# Tuning the volume per atom of SiGe (P3m1) by biaxial strain in the (10-10) plane

This experiment determines, with PET-MAD-S 1.6 in UPET, the biaxial strain in the (10-10) plane at which SiGe (P3m1) has a volume per atom within 0.1 Å³ of 22.1 Å³. Only the settings -1, 0, +1 and +2 % are available for the calculations.

The first run is made at -1 % and gives 21.1 Å³. The current result is too low. It is known that stretching a crystal usually gives it more volume, so the search moves to 0 %, where the value is 21.4 Å³.

Estimate (straight line through the last two runs): about +2.3 %. Next run at +2 %, nearest available. Result: 22.1 Å³. With this result inside the tolerance, the search is concluded.